For CuTe (single layer), we search for the biaxial strain in its plane that gives a film height of 3.78 Å, with a tolerance of 0.01 Å. The calculations use PBE in GPAW 26.7.0. You can pick from 0, +1.5, +3 and +4.5 %, and no other settings are possible for the runs.

The first run, at 0 %, gives 3.84 Å. The first run used the setting at one end of the range, and its result was already too high. That leaves only the settings on one side, so the next run uses +3 %, which gives 3.72 Å.

Fitting a straight line to the last two points gives about +1.5 %. The closest setting we can use is +1.5 %, with a result of 3.78 Å. The result lies within the tolerance, which completes the search.

Below is the full list of runs, kept in the order in which they were made.

```
strain (%)  height (Å)
0                 3.84
3                 3.72
1.5               3.78
```